Here we search 12 crystals that contain zinc for one with a band gap of 1.1 eV, accepting a deviation of 0.2 eV. The calculations, made one candidate at a time, use HSE06@PBE in GPAW 26.7.0. The crystal structures used here had previously been relaxed with PBE.

Before we begin, we collect the known values of mean atomic mass for all candidates in a table.

| candidate | structure | mean atomic mass (u) |
|---|---|---|
| Mg7ZnO8 | P2/m | 22.7 |
| SrYTaZnO6 | F-43m | 51.9 |
| ZnF2 | fluorite | 34.5 |
| Zn2CdSnO4 | Pm | 53.2 |
| ZnCd2Te3 | I-4m2 | 112.2 |
| MgZn3O4 | Pmm2 | 35.6 |
| Zn5Ge3O8 | Pm | 42.0 |
| Mg4ZnO5 | I4/m | 24.3 |
| KNaZn2F6 | Fm-3m | 30.7 |
| Zn2HgTe3 | Imm2 | 119.0 |
| Zn3SO2 | Imm2 | 43.4 |
| BaZnPF | P4/nmm | 63.2 |

For crystals that contain zinc, earlier results suggest a simple rule: where the mean atomic mass is higher, the band gap is mostly smaller. We let this rule guide the search.

A first calculation is made for ZnF2. The result is 5.5 eV. The result exceeds the target. Following the rule of thumb, we move to a higher mean atomic mass and calculate Zn2HgTe3, whose mean atomic mass is 119.0 u. The result is 1.0 eV. This crystal therefore meets the target of 1.1 eV, and the search is complete. It took two runs.